Target: lattice parameter c of AlGa3S6 (R3) equal to 16.9314 Å, tolerance 0.0400 Å. Variable: share of Ga replaced by In. Method: PBEsol. Program: VASP. Runs are available only at the following settings: 0, 33.3, 66.7 and 100 %.

The initial calculation at 0 % yields 16.4997 Å. First run: boundary setting, value too low. Consequently only one direction is open. The next run, with 33.3 %, returns 16.7569 Å. A straight line through the last two runs reaches the target at about 56 %. The nearest available setting is 66.7 %, which gives 16.9168 Å. The result agrees with the target of 16.9314 Å within the tolerance. The search is complete after three runs.

The following table lists the runs above in the order in which they were made.

| share replaced (%) | c (Å) |
|---|---|
| 0 | 16.4997 |
| 33.3 | 16.7569 |
| 66.7 | 16.9168 |